### Setting the volume per atom of Al2SiO5 (Pnma) by varying the strain along [001] under uniaxial stress

We look for the strain along [001] under uniaxial stress that brings the volume per atom of Al2SiO5 (Pnma) to 10.40 Å³, allowing a tolerance of 0.01 Å³. The calculations use PET-MAD-S 1.6 in UPET. Since calculations could be done at -1, 0, +1 and +2 % only, the question must be answered among these values.

At +2 %, the starting point, the result is 10.50 Å³.

Because stretching a crystal usually gives it more volume and the current value is too high, the search moves to +1 %. The result there is 10.45 Å³.

From a straight line through the two latest points, the target should lie at roughly 0.0 %. A run at 0 %, the nearest setting to this, yields 10.40 Å³.

We have thus reached 10.40 Å³ within the tolerance, and the search finishes here.

For reference, the table below gathers all the runs, in the order in which they were made.

```
strain (%)	volume per atom (Å³)
2	10.50
1	10.45
0	10.40
```